**Biaxial strain in the (111) plane as a control parameter for the in-plane stress of AlAs (zinc blende)**

Calculations with PBEsol in Quantum ESPRESSO 7.5 are used to find the biaxial strain in the (111) plane at which the in-plane stress of AlAs (zinc blende) is 0.83 GPa, within 0.20 GPa. The set of settings at which runs are possible is limited to -1, -0.5, +0.5 and +1 %.

The first run, at −1 %, gives −1.63 GPa. The current value is too low. It is known that more stretching needs more tensile stress. The search therefore moves to −0.5 %, which yields −0.80 GPa. From a linear estimate based on the last two runs, the target lies at about +0.48 %. The next run is therefore made at +0.5 %, the nearest available setting, and gives 0.78 GPa. This value meets the target of 0.83 GPa within the tolerance, and no further run is needed.